# The mean nearest-neighbour distance of KLaBrN (R3m) as a function of biaxial strain in the (11-20) plane

The question here concerns KLaBrN (R3m): for what biaxial strain in the (11-20) plane is its mean nearest-neighbour distance equal to 2.748 Å, within 0.001 Å? I address it with PET-OMat-S+D3(BJ), as implemented in UPET. The available data are limited to the settings -0.8, 0, +0.8 and +1.6 %.

A first calculation at 0 % yields 2.772 Å. The value so far is too high. Since stretching a crystal usually moves its atoms apart, I move to −0.8 %, which gives 2.749 Å. The result falls within the tolerance, and two runs were enough to reach it.